Strain along [010] under uniaxial stress needed for a chosen density in WMo3 (Cmmm)

This entry tracks a search for the strain along [010] under uniaxial stress that brings the density of WMo3 (Cmmm) to 12.774 g/cm³, within 0.010 g/cm³, using PBEsol calculations in CP2K. Bear in mind that we can only look at -4.5, -3, -1.5 and 0 %, since those are the settings for which runs can be done here.

Starting from -1.5 %, the first result is 12.642 g/cm³. The value so far is too low. Since stretching a crystal usually lowers its density, the next setting to try is -3 %, which gives 12.708 g/cm³. From the last two runs, a linear estimate places the target at about -4.5 %. At -4.5 %, the closest available setting, the result is 12.768 g/cm³. That meets the target within the tolerance, which ends the search after three runs.